The task is to find which of 12 crystals of two elements has a shear modulus of 48 GPa, within 5 GPa. The shear modulus is calculated for one candidate at a time with rev-vdW-DF2 in Quantum ESPRESSO. The volume per atom of each candidate is known from earlier calculations and is listed below.

| candidate | volume per atom (Å³) |
|---|---|
| BeCl2 (Ibam) | 21.9 |
| GaP (P-6m2) | 23.3 |
| WS2 (Pa-3) | 17.1 |
| GeS (Pnma) | 20.9 |
| PdO2 (CdI2 type) | 11.5 |
| AuCl (P4_2/ncm) | 24.9 |
| BN (zinc blende) | 5.9 |
| BSb (P-6m2) | 23.0 |
| BP (R3m) | 16.1 |
| AlN (zinc blende) | 10.6 |
| MoS2 (P6_3/mmc) | 17.9 |
| TlI (CsCl type) | 37.2 |

Among crystals of two elements, a larger volume per atom has in earlier results mostly gone with a lower shear modulus, and the selection is made accordingly.

The search began with GaP. Its shear modulus came out as 23 GPa. The result falls short of the target. The next candidate is therefore GeS, whose volume per atom is smaller at 20.9 Å³. Its result was 24 GPa. As the value is too low, the search moved to a smaller volume per atom, choosing MoS2 (17.9 Å³). The calculation gave 40 GPa. A linear estimate from the last two results placed the target at a volume per atom of about 16.4 Å³. The nearest candidate left was BP (16.1 Å³), which gave 47 GPa. The result matches the target of 48 GPa, so this is the crystal that was looked for. The search took four runs.